At which share of S replaced by Te does the mean nearest-neighbour distance of AgPS3 (C2/m) reach 2.1465 Å, within 0.0200 Å? This is answered with PBE calculations in VASP 6.6.1. Runs are available only at 0, 16.7, 50, 83.3 and 100 %.

The first run, at 16.7 %, gives 2.1995 Å.

Above target, direction not yet known. A second run at 83.3 % yields 2.5038 Å.

The last two runs, joined by a straight line, put the target near 5 %. The run at 0 %, the closest setting available, gives 2.1577 Å.

This meets the target of 2.1465 Å within tolerance, so no further runs are needed.